The question addressed is which of 14 crystals that contain sulfur reaches a cohesive energy of 4.615 eV/atom, within 0.060 eV/atom. The cohesive energy is obtained candidate by candidate from PBEsol calculations in VASP. Prior to these calculations, all structures were relaxed with HSE06. Known values of the mean atomic mass are listed for each candidate in the table below.

```
candidate    structure  mean atomic mass (u)
LiBS2            I-42d                 20.47
AgCSN              R3m                 41.49
AlCdAsS            R3m                 61.59
GaCdAsS            R3m                 72.28
CdS        zinc blende                 72.23
AgGaS2            P3m1                 60.43
AlCuS2            R-3m                 38.66
GaCuS2            R-3m                 49.35
MgS        zinc blende                 28.18
PbS          rock salt                119.63
LiAgB2S4           I-4                 33.08
AlAuS2            P3m1                 72.02
ZnS           wurtzite                 48.72
MgCdS2            P3m1                 50.21
```

Since earlier results for crystals that contain sulfur show a lower cohesive energy mostly where the mean atomic mass is higher, the candidates are chosen with this in view.

CdS is calculated first. Its cohesive energy is 2.910 eV/atom. This is too low, so a crystal with a lower mean atomic mass is taken next. The choice is LiBS2, with a mean atomic mass of 20.47 u, and it gives 4.618 eV/atom. The search among the crystals is therefore complete, with this crystal meeting the target of 4.615 eV/atom.